Picking out one of the crystals with the half-Heusler structure with a given maximum atomic spin moment

We have 12 crystals with the half-Heusler structure and want the one whose maximum atomic spin moment is 3.2 μB, within 0.1 μB. Each candidate gets its own PBE calculation in VASP 6.6.1, one after another. Here is the mean nearest-neighbour distance for each candidate, taken from earlier calculations:

```
candidate  mean nearest-neighbour distance (Å)
MnPdSb                                  2.6923
MnNiSb                                  2.5587
MnAuSi                                  2.5974
MnPtSb                                  2.6971
MnPtSi                                  2.5149
MnPtSn                                  2.6887
VNiSi                                   2.3735
MnAuSn                                  2.7587
GdNiSb                                  2.7753
MnCoSb                                  2.5196
ErNiSb                                  2.7552
PdMoSi                                  2.5641
```

For crystals with the half-Heusler structure, earlier results show that the mean nearest-neighbour distance and the maximum atomic spin moment mostly rise together, with a larger mean nearest-neighbour distance going along with a larger maximum atomic spin moment, and that guides the search.

The first calculation is for MnPtSn, and the result is 3.7 μB. The value lies above the target. A crystal with a smaller mean nearest-neighbour distance should help, so MnAuSi (2.5974 Å) is next, giving 3.9 μB. Contrary to the rule of thumb, MnAuSi ends up further from the target. Clearly more than the mean nearest-neighbour distance matters, but the search continues. We're above the target, so we pick MnCoSb, whose mean nearest-neighbour distance of 2.5196 Å is smaller. That gives 3.2 μB. With that result, close to 3.2 μB, this crystal is the one the search was looking for.